Using PBEsol in VASP, we determined the biaxial strain in the (0001) plane required for the strain normal to the plane of ZnSiN2 (R3m) to equal −1.2 % within 0.1 %. Runs are available at -2.4, -1.2, +1.2 and +2.4 % and at no other settings.

The first calculation, at −2.4 %, gave 1.3 %.

It is known that a crystal that is stretched in a plane usually gets thinner across it. With the current value too high, the search moved to −1.2 %, where the result was 0.6 %.

From a linear estimate through the last two runs, the target should be reached at roughly +1.9 %. At +2.4 %, the closest accessible setting, the value was −1.2 %.

With this value inside the tolerance, the search was concluded.